The question here is at which biaxial strain in the (001) plane the density of Fe5Co4Pd (P4/mmm) reaches 8.75 g/cm³, within 0.01 g/cm³, and calculations with CHGNet 0.3.0 in the chgnet package are used to answer it. At our disposal are runs at the settings -2, -1, 0, +1 and +2 % and at no others, and it is within this set that the answer has to be found.

The search opens with a run at −2 %, which gives 8.83 g/cm³.

It is known that stretching a crystal usually lowers its density. With the current value too high, this fixes the side on which the search must continue, and the run with 0 % returned 8.75 g/cm³. With 8.75 g/cm³ at 0 %, the target of 8.75 g/cm³ is met, and the search ends after two runs.